## Choosing the share of Zn replaced by Mg for a set density in ZnS (wurtzite)

The question is which share of Zn replaced by Mg brings the density of ZnS (wurtzite) to 2.122 g/cm³ within 0.100 g/cm³. It is answered by runs with PBEsol in GPAW 26.7.0. Results can be obtained at 0, 16.7, 50, 83.3 and 100 % only.

The search starts at 0 %. The result is 4.206 g/cm³. The first run used an end setting. Its result is too high. So the remaining candidates all lie on one side. The run at 16.7 % comes next. It yields 3.805 g/cm³. By a straight line through the last two results, the target lies at about 87 %. The nearest setting available is 83.3 %. There the result is 2.389 g/cm³. The linear estimate from the last two runs is about 96 %. The next run uses the nearest available setting, 100 %, and gives 2.077 g/cm³. This meets the target of 2.122 g/cm³. The search took four runs.